## Screening crystals of space group P3_121 by volume per atom

The search asks which of 10 crystals of space group P3_121 has a volume per atom of 9.61 Å³, within 1.00 Å³. The volume per atom is calculated with PBE in VASP 6.6.1, one candidate at a time. The table below gives the mean atomic mass of each candidate, which was already known before the search began.

```
candidate,mean atomic mass (u)
BeCdO2,38.36
PtSiGe3,88.21
SiO2,20.03
Bi,208.98
Ru,101.07
Si2Br,45.36
BAs,42.87
Ta,180.95
C,12.01
RbH2,29.16
```

For crystals of space group P3_121, earlier results show that the mean atomic mass and the volume per atom mostly rise together, with a higher mean atomic mass usually meaning a larger volume per atom. This pattern guided which candidates were tried.

For SiO2, the first crystal tried, the result is 13.33 Å³. To bring the value down, the search turns to C, which has a lower mean atomic mass of 12.01 u. Its result is 9.86 Å³. With this the search ended, since this crystal meets the target of 9.61 Å³, after two runs in total.